**Reaching a target density of states near the Fermi level in TaS2 (single layer) by adjusting the biaxial strain in its plane**

Using PBE in the unnamed plane-wave code, we look for the biaxial strain in its plane that brings the density of states near the Fermi level of TaS2 (single layer) to 0.776 states/eV per atom, with a tolerance of 0.005 states/eV per atom. The available settings are limited to 0, +1, +2 and +4 %.

The first run, at 0 %, gives 0.759 states/eV per atom. The value from the first run, made at one end of the range of settings, is too low. The remaining candidates all lie on one side of it. Taking +1 % next, we get 0.778 states/eV per atom. This is close enough to the target, and no further runs are needed. To hit 0.776 states/eV per atom exactly, interpolation between the runs suggests a setting of about +0.89 %.